For ScAlIn2O6 (R3), we seek the biaxial strain in the (10-10) plane at which the band gap comes to 2.744 eV within 0.010 eV, using TPSS calculations in VASP 6.6.1. Structural relaxation preceded these calculations and used r2SCAN. Calculations are available only at -1.2, 0, +1.2 and +2.4 %, so the answer must be chosen from these settings.

Starting at 0 % gives 2.705 eV.

This is too low, and one run does not show which way to go, so a second run follows at +2.4 %. It gives 2.534 eV.

Because the value moved the wrong way, the direction is reversed and -1.2 % is tried, giving 2.739 eV.

With this result inside the tolerance, the search stops.